## Identifying a crystal of specified Young's modulus among crystals of space group Pm-3m that contain nitrogen

Calculations with PBEsol, performed in VASP 6.6.1 for one candidate at a time, are used to find which of 17 crystals of space group Pm-3m that contain nitrogen has a Young's modulus of 312.86 GPa to within 10.00 GPa.

Values of the formation energy from earlier calculations are listed below for all candidates.

```
candidate	formation energy (eV/atom)
Ti4C3N	-1.2117
TiNb3N4	-1.3999
Co3PbN	0.1075
Ti3GaN4	-1.3881
ZrTi3N4	-1.8882
Mg4N	-0.2415
Ti3VN4	-1.7570
ScAl3N4	-1.4203
Sc4SN3	-1.8343
Al4P3N	-0.2441
Sc3MoN	-0.5976
Ca3SbN	-1.1804
Nb4CN3	-1.0716
NbIn3N4	0.0365
Hf3InN4	-1.3102
Y3TiN4	-1.7309
ZrHf3N4	-1.9738
```

Earlier results for crystals of space group Pm-3m that contain nitrogen show that those with a higher formation energy mostly have a lower Young's modulus. This guides the choice of candidates.

Mg4N is calculated first. Its Young's modulus is 102.38 GPa. As the result falls short of the target, the next candidate should have a lower formation energy. Hf3InN4, at -1.3102 eV/atom, is chosen and yields 310.66 GPa. It is thus the crystal that was sought, and the search ends here.